Adjustment of share of As replaced by P to reach the required Debye temperature of AlGa3In2As6 (C2)

The task was to find the share of As replaced by P at which the Debye temperature of AlGa3In2As6 (C2) reached 359.8 K, within 3.0 K. This was determined with PET-MAD-S 1.6+D3(BJ) calculations in UPET. The available runs covered 16.7, 50, 83.3 and 100 %, and nothing in between or beyond.

A first calculation at 16.7 % returned 308.2 K. The initial setting was at one end of the range, and the result was too low. All remaining candidates lay on one side of it. The next run used 50 % and gave 333.3 K. By linear estimate from the two latest runs, the target lay near 85 %. The next run used 83.3 % and gave 361.2 K. The tolerance was met, and the search ended here.